The question here is at which strain along [0001] under uniaxial stress the band gap of Y2ScAlO6 (R-3) reaches 4.462 eV, within 0.020 eV. Calculations with PBEsol in FLEUR are used to answer it. Only the settings -1.6, -0.8, 0, +0.8 and +1.6 % were available for the runs.

First, +1.6 % is tried, giving 4.543 eV. A value that is too high at an end of the range leaves just one direction to go. So the search moves to 0 %. This run gives 4.389 eV. Linear estimation from the last two runs gives about +0.76 %. Of the available settings, +0.8 % lies nearest, and it yields 4.467 eV. The tolerance is satisfied at this point, which concludes the search.

Gathered here, in order of execution, are all the runs discussed in the preceding paragraphs.

```
strain (%)  band gap (eV)
1.6                 4.543
0                   4.389
0.8                 4.467
```